For Nb6CoCu (Pm-3), the question is at which strain along [001] under uniaxial stress the volume per atom reaches 16.748 Å³, within 0.009 Å³. Calculations with SevenNet-l3i5 in SevenNet 0.13.0 answer it one run at a time. It helps to keep in mind that the calculations cover just -1.6, -0.8, 0, +0.8 and +1.6 %, and nothing beyond these settings.

A first calculation at 0 % yields 16.787 Å³. The value so far is too high. Since stretching a crystal usually gives it more volume, the next setting to try is -0.8 %, on the side this points to. It gives 16.744 Å³. That result lies within the tolerance, and the search ends here, after two runs.